Target: a density of 4.49 g/cm³ for ScN (rock salt), within 0.01 g/cm³, reached by adjusting the strain along [111] under uniaxial stress. Method: LDA, in Quantum ESPRESSO. We can perform runs at -2, -1, 0, +1 and +2 %, but at no other settings.

Starting at 0 %, the result is 4.51 g/cm³.
The value so far is too high. Since stretching a crystal usually lowers its density, the next run moves to +1 %, which gives 4.48 g/cm³.
This value satisfies the tolerance, so the protocol stops at this point.